### Selection of a crystal with a prescribed longitudinal speed of sound from crystals that contain indium

The aim is to identify, among 12 crystals that contain indium, a crystal whose longitudinal speed of sound is 5.442 km/s to within 0.100 km/s. Candidates are calculated one after another with PET-OMat-S+D3(BJ) using UPET 0.3.1. For reference, the mean nearest-neighbour distances of the candidates, taken from earlier calculations, are as follows.

```
candidate	structure	mean nearest-neighbour distance (Å)
Al3InSbAsP2	Pm	2.43
LiMg6InO8	P4/mmm	2.07
Sc4AlInN6	Cmmm	2.16
Ga3InP4	P-4m2	2.39
AlIn2As2P	I-4m2	2.51
Al2InSb2As	Cm	2.57
YScInN3	P3m1	2.31
Al2Ga2InN5	Cm	1.93
Sc6GaIn2N9	P-31m	2.22
ScAlIn4N6	Pm	2.21
Al2In3SbP4	Cm	2.46
YScIn2N4	R3m	2.32
```

The choice of candidate is guided by earlier results for crystals that contain indium: where the mean nearest-neighbour distance is larger, the longitudinal speed of sound is mostly lower. For ScAlIn4N6, the first crystal calculated, the longitudinal speed of sound is 6.581 km/s. To bring the result down, a crystal with a larger mean nearest-neighbour distance is chosen, namely YScIn2N4 at 2.32 Å, and it yields 6.727 km/s. For YScIn2N4, the value departed from the target against expectation, which indicates that the mean nearest-neighbour distance is not the only relevant factor. As the result exceeds the target, the next candidate should have a larger mean nearest-neighbour distance. Al2In3SbP4, with 2.46 Å, yields 4.960 km/s. On a straight line through the last two points, the target corresponds to a mean nearest-neighbour distance of approximately 2.42 Å. The nearest remaining crystal, Al3InSbAsP2 (2.43 Å), gives 5.374 km/s. The result is close enough to 5.442 km/s, so this is the crystal that was looked for. The search took four runs.